Target: an electron affinity of 3.299 eV for Mg2TeS (Cm), within 0.020 eV. The setting varied is thickness of a film with (010) faces, and each run uses PW91 in GPAW 26.7.0. The geometries used were relaxed with PBE in advance. Calculations are restricted to 4.3, 6.5, 8.7 and 10.8 Å, with no values in between.

A first run at 4.3 Å yields 3.003 eV.
The search began at one end of the range, where the value came out too low. Moving to the only side left, 8.7 Å gives 3.459 eV.
The results at 4.3 Å and 8.7 Å lie either side of the target, so 6.5 Å comes next. It returns 3.296 eV.
This is within the tolerance, so the search ends.